We search 13 films with (10-10) faces for an electron affinity of 4.384 eV, within 0.100 eV, with one HSE06@PBE calculation in GPAW 26.7.0 per candidate. The structures had been relaxed with LDA before these calculations.

The table lists the band gap of each candidate from previous calculations.

| candidate | crystal structure | film | band gap (eV) |
|---|---|---|---|
| SiGe3(10-10) | P6_3mc | 10.2 Å, H-capped | 1.46 |
| GaInO3(10-10) | P6_3/mmc | 5.7 Å | 3.06 |
| CdO(10-10) | – | 12 Å, Cd at the surface | 1.05 |
| AlInS3(10-10) | P6_3/mmc | 10.2 Å | 2.01 |
| MgS(10-10) | P6_3mc | 6.9 Å | 4.19 |
| SiC(10-10) | wurtzite | 5.3 Å, H-capped | 4.44 |
| GaAs(10-10) | – | 10 Å, As at the surface | 1.69 |
| MgSn2Br6(10-10) | P-31m | 18.2 Å | 2.64 |
| Al2GaInO6(10-10) | P-3m1 | 8.2 Å | 3.41 |
| ZnS(10-10) | P6_3mc | 7.5 Å | 2.19 |
| B6AsP2N3(10-10) | P31m | 13.0 Å | 0.68 |
| MgCd3O4(10-10) | – | 12 Å, Mg at the surface | 1.57 |
| K2BrCl(10-10) | R-3m | 3.8 Å | 4.44 |

Among films with (10-10) faces, a larger band gap has mostly gone with a smaller electron affinity in earlier results. The choice is guided by this.

SiC(10-10) comes first and gives 1.267 eV.

This is too low, so a crystal with a smaller band gap follows: CdO(10-10) (1.05 eV), which gives 5.591 eV.

A linear estimate from the last two results places the target at a band gap of about 2.00 eV. The closest remaining candidate is AlInS3(10-10), at 2.01 eV, which gives 4.361 eV.

This crystal matches the target of 4.384 eV within tolerance and is the one sought, found after three runs.